This search goes through 8 crystals of three elements, one at a time, until one shows a volume per atom of 15.153 Å³ within 0.200 Å³. Method: PET-OMAD-S in UPET.

Each candidate is listed with its mean atomic mass, which is already known.

<table>
<tr><th>candidate</th><th>mean atomic mass (u)</th></tr>
<tr><td>Ta3B2C (Amm2)</td><td>96.1</td></tr>
<tr><td>KZnSb (P4/nmm)</td><td>75.4</td></tr>
<tr><td>GaB4As5 (Cm)</td><td>48.8</td></tr>
<tr><td>WMo3N2 (Cm)</td><td>83.3</td></tr>
<tr><td>Cu2SiO3 (Cmc2_1)</td><td>33.9</td></tr>
<tr><td>Ta2NbGe6 (C222)</td><td>99.0</td></tr>
<tr><td>GaAl3N4 (I-42m)</td><td>25.8</td></tr>
<tr><td>ScAlN2 (Pmmn)</td><td>25.0</td></tr>
</table>

In crystals of three elements, mean atomic mass is a useful guide, since earlier results mostly pair a higher mean atomic mass with a larger volume per atom.

1. Starting with GaAl3N4: 10.712 Å³.
2. Since the value is too low, GaB4As5 is tried next for its higher mean atomic mass of 48.8 u. It gives 15.107 Å³.

That matches the target of 15.153 Å³ within the tolerance. Search done after two runs.